# Tuning the density of GaInSeS (P3m1) by biaxial strain in the (0001) plane

Question: at which biaxial strain in the (0001) plane does the density of GaInSeS (P3m1) come to 4.97 g/cm³, within 0.02 g/cm³? I answer it with PBE+D3(BJ) calculations in GPAW. I have no settings other than -3, -1.5, 0, +1.5 and +3 % to work with.

The first run, at 0 %, gives 4.86 g/cm³.

The value so far is too low. Since stretching a crystal usually lowers its density, I moved to −1.5 %, which gave 4.96 g/cm³.

That is within the tolerance, so I stop here.